The target is a mean nearest-neighbour distance of 2.14 Å ± 0.03 Å. Among 13 crystals that contain niobium, candidates are calculated one by one using PET-OMat-S (UPET). The mean atomic mass of each candidate is known beforehand and listed below.

```
candidate          mean atomic mass (u)
Zr2NbO6 (I4/mmm)                     41
ZrTi2NbSi4 (Cmmm)                    49
ScNbPb4 (I422)                      161
HfNbMo2C2 (P3m1)                     81
Ti2NbPt (Heusler)                    96
NbVO4 (P-42_1m)                      35
Nb3Ir (Pm-3n)                       118
Ta2Nb3N5 (C2)                        71
TaNb4W8Mo (Amm2)                    151
NbMoO5 (I4mm)                        38
NbB2 (R-3m)                          38
TiNb2MoN4 (P2/m)                     48
HfNbMoN3 (Imm2)                      68
```

Candidates are ordered using a trend found earlier for crystals that contain niobium, in which a higher mean atomic mass mostly goes with a larger mean nearest-neighbour distance.

The search starts with NbMoO5: 1.90 Å. The value falls short of the target. HfNbMoN3, whose mean atomic mass is higher at 68 u, is calculated next. It gives 2.16 Å. This crystal is therefore identified as the one sought, and no further candidates are examined.